## Matching a wanted mean nearest-neighbour distance among crystals of space group P-6m2 that contain germanium

We look for a crystal among 13 crystals of space group P-6m2 that contain germanium with a mean nearest-neighbour distance of 2.3439 Å, to within 0.0200 Å. Each run covers one candidate, with PBEsol in Quantum ESPRESSO. Known mean atomic masses of the candidates:

| candidate | mean atomic mass (u) |
|---|---|
| SiGe3 | 61 |
| V6GeSn | 62 |
| GeSn | 96 |
| Y2MgGeS6 | 47 |
| KSrGeO3F | 38 |
| ZrCo6Si3Ge3 | 57 |
| Sc2ZnGeN4 | 35 |
| Sc2CuGeN4 | 35 |
| GeC | 42 |
| Sc2AgGeN4 | 41 |
| Ni3Ge2 | 64 |
| TiCo6Si2Ge4 | 58 |
| Ge3C | 57 |

Earlier results show that for crystals of space group P-6m2 that contain germanium the mean atomic mass and the mean nearest-neighbour distance mostly rise together: a higher mean atomic mass, a larger mean nearest-neighbour distance. The choice follows this rule. The first calculation, for GeSn, gives 2.5585 Å. This is too high, so next is a crystal with a lower mean atomic mass: Ni3Ge2, with 64 u. It gives 2.3365 Å. This is the crystal that was looked for, and the search ends.